Selecting from crystals that contain titanium by density

Of 11 crystals that contain titanium, one was sought with a density of 6.140 g/cm³, within 0.200 g/cm³. The density was calculated candidate by candidate, using PET-MAD-S 1.6+D3(BJ) in UPET.

The mean atomic mass of each candidate was already known:

```
candidate,mean atomic mass (u)
Rb4TiPtH12 (P-3m1),33
TiO2 (Pa-3),27
TiSnSe4 (P3m1),80
SrTi2PbO6 (I-42m),49
CaTiO3 (cubic perovskite),27
HfTiPb2O6 (Fm-3m),74
SrTiO3 (cubic perovskite),37
ZrTi3O8 (P-4m2),30
HfTiPb2O6 (Pmm2),74
BaTiO3 (cubic perovskite),47
BaSrTi2O6 (P4/mmm),42
```

Among crystals that contain titanium, a higher mean atomic mass had mostly gone with a higher density in earlier results. The search was steered by this.

Run 1 was on SrTi2PbO6. The density came to 6.787 g/cm³. Too high, so a crystal with a lower mean atomic mass was taken next: BaSrTi2O6 (mean atomic mass 42 u). It gave 5.665 g/cm³. Fitting a straight line to the last two results pointed to a mean atomic mass of about 45 u. Next was BaTiO3, with 47 u, the nearest available. Result: 6.139 g/cm³. That matched the target of 6.140 g/cm³ within the tolerance, and the search among crystals stopped here.